# Screening crystals of two elements for a given effective electron mass

An effective electron mass of 0.267 mₑ, within 0.020 mₑ, is sought among 8 crystals of two elements. Candidates are calculated one after another with LDA in SIESTA. The calculations used structures relaxed beforehand with PBE.

Earlier calculations provide the band gap of all candidates. They are collected in the table below.

| candidate | structure | band gap (eV) |
|---|---|---|
| Si3Ge | P3 | 0.322 |
| Si3N4 | P31c | 4.436 |
| TiO2 | Pnma | 2.853 |
| NaS | P-62m | 0.657 |
| TaN | I4_1md | 0.512 |
| Ta3N5 | Cmcm | 1.062 |
| Na2O | Pnma | 1.653 |
| Si2Ge3 | R3m | 0.347 |

In crystals of two elements, the band gap and the effective electron mass mostly rise together, as earlier results show. Those with a larger band gap thus tend to have a larger effective electron mass. This guided the search. The search starts with NaS. The result is 0.367 mₑ. The result is too high. The next crystal, TaN, has a smaller band gap of 0.512 eV. It yields 0.452 mₑ. The value for TaN moved away from the target, against expectation. The band gap is therefore not the whole story. The search goes on. Since the result is above the target, Si3Ge is chosen next for its smaller band gap of 0.322 eV. Its result is 0.253 mₑ. This crystal is therefore the one sought.